In this example, runs with PBEsol in VASP are made at different settings of biaxial strain in the (001) plane until the density of HfIn2GeO7 (Cm) lies within 0.02 g/cm³ of 6.46 g/cm³. Only the settings -3, -1.5, 0, +1.5 and +3 % can be computed.

At +3 %, the starting point, the result is 6.21 g/cm³. So far the value is too low. It is known that stretching a crystal usually lowers its density. The search therefore moves to 0 %, with the result 6.38 g/cm³.

A straight line through the last two runs reaches the target at about -1.4 %. The nearest available setting is -1.5 %, which gives 6.47 g/cm³. Since this value is within the tolerance, no further run is needed. In total, the search took three runs.

All runs described above are collected in the following table in the order of execution.

```
strain (%),density (g/cm³)
3,6.21
0,6.38
-1.5,6.47
```